## Finding the biaxial strain in the (001) plane that gives C (diamond) a set volume per atom

We want the biaxial strain in the (001) plane at which the volume per atom of C (diamond) reaches 5.434 Å³, within 0.010 Å³. GFN1-xTB calculations in tblite answer this. The runs exist for -1.6, -0.8, 0, +0.8 and +1.6 %, and for no other settings.

At 0 % the calculation gives 5.566 Å³. Physics points the way here: stretching a crystal usually gives it more volume. With the value too high, we pick −1.6 %. The result is 5.432 Å³. This meets the target of 5.434 Å³. The search ends. To hit 5.434 Å³ exactly, the setting would be about −1.576 %, by interpolation between the runs.